At which biaxial strain in the (100) plane would the volume per atom of W3MoO12 (I4mm) come to 14.122 Å³, within 0.040 Å³? This was determined by PBEsol calculations in VASP 6.6.1. Only the settings -1.5, -0.75, 0, +0.75 and +1.5 % were available for the runs.

At 0 %, the first run gave 13.936 Å³. The run left the value too low. As stretching a crystal usually gives it more volume, the setting was moved to +1.5 %, and the result was 14.325 Å³.

The last two runs, joined by a straight line, pointed to about +0.72 %. At +0.75 %, the closest available setting, the result was 14.129 Å³. The result lay close enough to the target of 14.122 Å³, so the search stopped here.